Finding the biaxial strain in the (0001) plane that gives Ga3InTeSe3 (P3m1) a chosen density

At which biaxial strain in the (0001) plane does the density of Ga3InTeSe3 (P3m1) come to 5.11 g/cm³? The tolerance is 0.01 g/cm³. To answer this, I ran PET-OMat-S+D3(BJ) calculations in UPET. The set of possible settings is 0, +1, +2 and +3 %, and no others can be run.

The first run, at 0 %, gives 5.30 g/cm³.
So far the result is too high. Since stretching a crystal usually lowers its density, the next setting should be +2 %. The run with +2 % gives 5.18 g/cm³.
I drew a straight line through the last two results. It meets the target at about +3.2 %. The nearest setting is +3 %, which gives 5.11 g/cm³.
The target of 5.11 g/cm³ is met within the tolerance. The search took three runs.